For NbC (rock salt), the aim is to locate the share of Nb replaced by W at which the density equals 11.0 g/cm³ within 0.4 g/cm³. The runs below were done with PBEsol in Quantum ESPRESSO. Calculations for this entry are available only at 0, 37.5, 50, 87.5 and 100 %.

The first run, at 50 %, gives 11.8 g/cm³.

The value lies above the target. With only one point it is unclear in which direction to move, so the next run is at 37.5 %. It gives 10.8 g/cm³.

This result lies within the tolerance, and the search ends.

Between the runs, the value should pass through exactly 11.0 g/cm³ at about 40.0 %.